Runs in SIESTA 5.4.2 with LDA are used to find the pressure at which the band gap of LiTi2AlO6 (Pmm2) comes to 1.6 eV, to within 0.1 eV. Geometries come from an earlier relaxation with PBE. The choice is restricted to 0, 3, 6 and 9 GPa.

First run at 9 GPa: the result is 1.4 eV.

Since the first run sat at the edge of the available settings and its value was too low, the remaining settings all lie on one side. Of these, 6 GPa is tried next and gives 1.6 eV. The result is within the tolerance. The search is complete after two runs.